Objective: one of 10 crystals that contain antimony with a Young's modulus of 100 GPa, to within 3 GPa. Method: PBE in VASP 6.6.1, one candidate per run.

The volume per atom of the candidates, known from previous calculations, is listed below.

| candidate | structure | volume per atom (Å³) |
|---|---|---|
| AlGa2Sb2As | Imm2 | 27.8 |
| AlGaBiSb | Pmm2 | 31.8 |
| GaIn3Sb4 | Cm | 34.9 |
| Na3SbSe4 | I-43m | 27.0 |
| Al2SbAs | Pmm2 | 26.7 |
| Al4GaInSb6 | P3m1 | 31.2 |
| Si3Sb4 | I-43d | 27.4 |
| Al2GaInSb4 | Pmm2 | 31.6 |
| B6Sb3As2P | P31m | 15.8 |
| Ga4SbAsP2 | Amm2 | 23.7 |

Earlier results for crystals that contain antimony show that a larger volume per atom mostly accompanies a lower Young's modulus. This trend guides the choice of candidates.

The first calculation, for Al4GaInSb6, yields 68 GPa. The result is too low. Next is a crystal with a smaller volume per atom: AlGa2Sb2As, with 27.8 Å³. It gives 78 GPa. The last value lies below the target. Moving to a smaller volume per atom, Na3SbSe4 (27.0 Å³) is calculated, and 16 GPa is obtained. The value for Na3SbSe4 does not follow the expected dependence on volume per atom. The search proceeds with the remaining candidates. With the result below the target, we turned to Ga4SbAsP2, whose volume per atom of 23.7 Å³ is smaller. It yielded 98 GPa. With this result, the crystal matching the target of 100 GPa is found.